Among 16 crystals that contain bismuth, a crystal with an effective hole mass of 1.05 mₑ, within 0.06 mₑ, was sought by calculating the effective hole mass of one candidate after another with r2SCAN+D4 in VASP 6.6.1. The atomic positions and cell shapes had been optimized beforehand with r2SCAN+D3(BJ). The candidates and their band gap, as known from earlier calculations, are set out below.

```
candidate   structure  band gap (eV)
Bi4Te3O3          R3m          0.644
Bi4Te3S3          R3m          0.550
Bi5SbS9            Cm          0.923
Bi5SbTe8S          Cm          0.766
BiBrO            Pnma          3.106
AgBiPCl           R3m          0.795
Bi3SbTe6           Cm          0.581
BiSeBr           Pnma          1.901
BiTeBr           Pnma          1.478
Bi2SeO5          Aem2          3.295
BiSb3Te5Se         Cm          0.322
BiSbTe3          P2/m          0.475
Bi3SbTe4S2         Cm          0.555
BiSBr            Pnma          2.304
BiSbTeSe2         R3m          0.767
Bi5SbTe9           Cm          0.664
```

In earlier results for crystals that contain bismuth, the band gap and the effective hole mass mostly rise together, and this relation guided which candidate came next.

Starting with BiSb3Te5Se, the calculation gives an effective hole mass of 0.11 mₑ.

Since the value falls short of the target, the next candidate is BiSeBr, whose band gap is larger at 1.901 eV. Its result is 0.88 mₑ.

A straight line through the last two results puts the target at a band gap of about 2.250 eV. Of the remaining candidates, BiSBr comes closest with 2.304 eV, and it gives 0.94 mₑ.

According to a linear estimate, the target corresponds to a band gap of about 3.043 eV. The candidate closest to this among those left is BiBrO (3.106 eV), with a result of 1.06 mₑ.

Its result meets the target of 1.05 mₑ within the tolerance, which identifies it as the crystal sought.